Among 8 crystals that contain zirconium, we look for one whose band gap comes to 3.55 eV, with a tolerance of 0.10 eV. We compute the band gap candidate by candidate, using PBEsol in the unnamed code. Earlier calculations give the shortest interatomic distance of each candidate, as listed below.

| candidate | structure | shortest distance (Å) |
|---|---|---|
| ZrN | rock salt | 2.276 |
| ZrO2 | P4_2/nmc | 2.074 |
| ZrC | rock salt | 2.334 |
| SrZrO3 | I4/mcm | 2.081 |
| ZrVF6 | Fm-3m | 2.007 |
| ZrS2 | fluorite | 2.680 |
| ZrO2 | fluorite | 2.193 |
| SrZrO3 | Imma | 2.088 |

Among crystals that contain zirconium, a larger shortest interatomic distance mostly goes with a smaller band gap, according to earlier results. This guides which candidate I pick next.

Our first calculation treats ZrO2 (fluorite) and gives a band gap of 3.33 eV. The value falls short of the target. We therefore try SrZrO3 (Imma), which has a smaller shortest interatomic distance of 2.088 Å, and obtain 3.59 eV. That is close enough to 3.55 eV, and the search ends with this crystal.